We are given 11 crystals of space group Fd-3m that contain oxygen and need one with a shear modulus of 105.6 GPa, to within 2.0 GPa. Candidates are calculated one by one using MACE-MPA-0 in MACE. For each candidate, the formation energy from earlier calculations is listed here.

```
candidate  formation energy (eV/atom)
Lu2Sn2O7                        −2.76
Si2Bi2O7                        −2.02
KTe2O6                          −1.35
Lu2Ti2O7                        −3.51
Sn2As2O7                        −1.26
Sc2Sn2O7                        −2.55
Lu2Zr2O7                        −3.57
Sc2Ti2O7                        −3.34
Ta2Cd2O7                        −2.42
In3O4                           −1.58
Lu2Si2O7                        −3.31
```

For crystals of space group Fd-3m that contain oxygen, a higher formation energy mostly goes with a lower shear modulus, as earlier results show. We use this to choose.

A first calculation on KTe2O6 returns 48.6 GPa.

To bring the value up, the next candidate has a lower formation energy: Lu2Si2O7 (−3.31 eV/atom). It returns 119.8 GPa.

By a straight line through the two latest results, the target lies near a formation energy of −2.92 eV/atom. Trying Lu2Sn2O7 (−2.76 eV/atom) gives 106.9 GPa.

This is the crystal we were looking for, so the search ends.